At which strain along [11-20] under uniaxial stress does ZnSe (P6_3mc) reach a band gap of 1.16 eV, to within 0.01 eV? This is settled by PBEsol calculations run in the unnamed plane-wave code. Available settings for the runs: -2.4, -1.6, -0.8 and 0 %, and no others.

A first run is made at 0 % and gives 1.25 eV. With the starting run at the edge of the range and its value too high, all remaining candidates lie on one side. Result for -0.8 %: 1.22 eV. The target should fall at about -2.40 %, going by a straight line through the last two runs. -2.4 % is the nearest available choice and gives 1.16 eV. Close enough to 1.16 eV. Done after three runs.